For FeIr3Sn4 (R3), the aim is to locate the biaxial strain in the (0001) plane at which the volume per atom equals 17.482 Å³ within 0.010 Å³. The runs below were done with MACE-MPA-0 in MACE 0.3.16. Calculations for this entry are available only at 0, +0.8, +1.6 and +2.4 %.

The opening run is made at 0 % and comes out at 17.356 Å³.

Given that stretching a crystal usually gives it more volume, a result that is too low calls for a move toward +1.6 %. The run there gives 17.479 Å³. This result lies within the tolerance, and the search ends.